# Among crystals that contain potassium, a crystal with the wanted bulk modulus

Out of 10 crystals that contain potassium, we want the one with a bulk modulus of 4.7 GPa within 1.0 GPa. The bulk modulus comes from PBEsol calculations in Quantum ESPRESSO, done candidate by candidate. Before starting, it helps to have the formation energy of each candidate at hand. These values come from earlier calculations:

```
candidate     structure  formation energy (eV/atom)
K2SrNb2O7        I4/mmm                     -2.7252
Rb3KF4            Pm-3m                     -2.6773
KBiS2              R-3m                     -0.8380
K2IBrO6             R3m                     -0.8776
CsKTe      half-Heusler                     -0.9881
K4ClF3            Pm-3m                     -2.4452
KHgSb          P6_3/mmc                     -0.3648
KN3                R-3m                     -0.2372
K3Ba              Fm-3m                      0.1354
KTlCl2            P-3m1                     -1.4636
```

For crystals that contain potassium, earlier results show a bulk modulus that is mostly lower where the formation energy is higher. We let this guide which candidate to try. Our first calculation is for K4ClF3: 26.6 GPa. The result is above the target. We move to a higher formation energy and pick KTlCl2 (-1.4636 eV/atom), which gives 20.8 GPa. To bring the value down we choose a higher formation energy: KBiS2 has -0.8380 eV/atom and gives 41.7 GPa. The result for KBiS2 moved away from the target, against the rule of thumb, so the formation energy is not all that counts. We carry on with the search. To bring the value down we choose a higher formation energy: K3Ba has 0.1354 eV/atom and gives 5.2 GPa. That meets the target of 4.7 GPa within the tolerance, and the search stops here.